Runs with PBEsol in SIESTA 5.4.2 determine at which biaxial strain in the (10-10) plane the density of ZnAlAsS (R3m) equals 3.703 g/cm³, within 0.007 g/cm³. We can run calculations only at 0, +1, +2 and +3 %.

Starting at 0 %, the calculation gives 3.846 g/cm³. Because stretching a crystal usually lowers its density, a result that is too high points to +2 % as the next setting. That run gives 3.750 g/cm³. From a linear estimate on the last two points, the target lies at about +3.0 %. The run at the nearest setting, +3 %, gives 3.703 g/cm³. That is within the tolerance, which ends the search after three runs.